### Tuning the density of ZrHfO4 (Cmmm) by biaxial strain in the (001) plane

The density of ZrHfO4 (Cmmm) should come to 7.068 g/cm³, within 0.020 g/cm³. I search over the biaxial strain in the (001) plane, with PBEsol in VASP. The available settings are -1.5, 0, +1.5 and +3 %, and nothing in between.

I start at 0 %. It gives 7.368 g/cm³. So far the result is too high. I know that stretching a crystal usually lowers its density. That points to +3 %, and there I got 7.066 g/cm³. That meets the target of 7.068 g/cm³, and I end the search.